At which biaxial strain in the (110) plane does GaAs (zinc blende) attain a band gap of 0.25 eV, to within 0.01 eV? This was determined from PBE calculations performed with FLEUR. Calculations are available only at the following settings: -1.5, -0.75, 0 and +1.5 %.

The first run, at -0.75 %, gives 0.21 eV.

The result is too low. Because one run does not reveal the trend, a further calculation at 0 % was carried out, giving 0.16 eV.

A linear estimate from the last two results places the target near -1.35 %. At the closest available setting, -1.5 %, we obtain 0.25 eV.

This lies within the tolerance of the target value, and the search therefore stops here.